Which of 12 crystals of space group Pm-3m that contain arsenic has a density of 7.9 g/cm³, within 0.1 g/cm³? I calculate the density with PBE in the unnamed code, one candidate at a time. Below, each candidate is listed with its mean atomic mass, which I already have.

| candidate | mean atomic mass (u) |
|---|---|
| Ga2As3 | 72.84 |
| Be3BiAs | 62.19 |
| La3ScAs4 | 95.17 |
| Rb4As | 83.36 |
| Sn5As3 | 102.29 |
| Lu3AlAs4 | 106.45 |
| In2As3 | 90.88 |
| As5Te3 | 94.68 |
| GaAs4 | 73.88 |
| Ga4As3N | 64.71 |
| ScAs3Te | 79.46 |
| Sc3CoAs | 53.74 |

In earlier results for crystals of space group Pm-3m that contain arsenic, the density was mostly higher when the mean atomic mass was higher. This guides the search.

The search begins with Rb4As. Its density is 1.8 g/cm³.

That is too low, so I take a crystal with a higher mean atomic mass next: Lu3AlAs4, whose mean atomic mass is 106.45 u. It gives 7.9 g/cm³.

This is the crystal I was looking for, so the search ends here.